Calculations with PBE in Quantum ESPRESSO are used to find the biaxial strain in the (10-10) plane at which the volume per atom of TiIn3O6 (R3) comes to 12.46 Å³, to within 0.03 Å³. Calculations are available only at -2.4, -1.2, 0, +1.2 and +2.4 %.

A first calculation at 0 % yields 12.72 Å³. Because stretching a crystal usually gives it more volume, a value that is too high points to -2.4 % as the next setting. This run gives 12.40 Å³.

As the target falls between the values obtained at -2.4 % and 0 %, an intermediate run is made at -1.2 %. The result is 12.56 Å³. The results for -2.4 % and -1.2 %, two neighbouring settings, enclose the target of 12.46 Å³, and no setting between them is available. Neither result is within the tolerance. The closer one is -2.4 %, with 12.40 Å³, and a straight-line estimate reaches the target at about -1.9 %.